I want to know at which pressure the volume per atom of RuGe (P2_13) comes to 14.207 Å³, within 0.050 Å³. To find out, I run MACE-MPA-0 calculations in MACE 0.3.16. I can only run the calculation at the following settings: 0, 2, 4 and 8 GPa.

My first run is at 0 GPa. The result is 14.628 Å³.

My result is too high at this point. Since pressure lowers the volume per atom, the next setting should be 2 GPa. It gives 14.465 Å³.

The linear estimate from the last two runs puts the target at about 5.2 GPa. The nearest setting I can use is 4 GPa, and there I get 14.314 Å³.

I am moving the right way but have not arrived yet. The next run, at 8 GPa, gives 14.044 Å³.

I have to stop here without a setting that works. The target, 14.207 Å³, falls between the results for 4 GPa and 8 GPa, and these are adjacent settings. The nearer result belongs to 4 GPa (14.314 Å³). Linear interpolation gives about 5.6 GPa for the target.